Searching crystals of three elements for a target band gap

The target is a band gap of 1.27 eV, within 0.20 eV. There are 12 crystals of three elements to choose from. Candidates are calculated one by one, using G0W0@PBEsol in VASP. The structures came from an earlier relaxation. That relaxation used PBE.

For each candidate, the mean atomic mass is known in advance. It is shown below.

| candidate | structure | mean atomic mass (u) |
|---|---|---|
| InBN2 | P3m1 | 38.41 |
| MgSiO3 | R-3 | 20.08 |
| HfSiO4 | Cmmm | 45.10 |
| Cd2SeS | P-4m2 | 83.96 |
| Al3BN4 | Pm | 18.47 |
| ScInN2 | Cm | 46.95 |
| Ga4As3P | P-43m | 66.83 |
| YScO3 | P3m1 | 36.37 |
| Mg3HgS4 | P3m1 | 50.22 |
| Zn2SeS | P3m1 | 60.45 |
| Sc2InN3 | P-3m1 | 41.13 |
| ZrTi3O8 | P-4m2 | 30.23 |

The choice is guided by earlier results. In crystals of three elements, the mean atomic mass and the band gap mostly move in opposite directions. A higher mean atomic mass points to a smaller band gap.

1. The first candidate is Mg3HgS4. Its band gap comes out at 2.04 eV.
2. That is too high. So the next crystal should have a higher mean atomic mass. The choice is Zn2SeS, with a mean atomic mass of 60.45 u. It gives 2.23 eV.
3. This step went the wrong way. Zn2SeS was chosen for its mean atomic mass, but the result moved away. The mean atomic mass alone does not decide. The search continues. To lower the result, a candidate with a higher mean atomic mass is selected, namely Ga4As3P (66.83 u). It yields 1.18 eV.

That is close enough to 1.27 eV. So this crystal is the answer. It took three runs.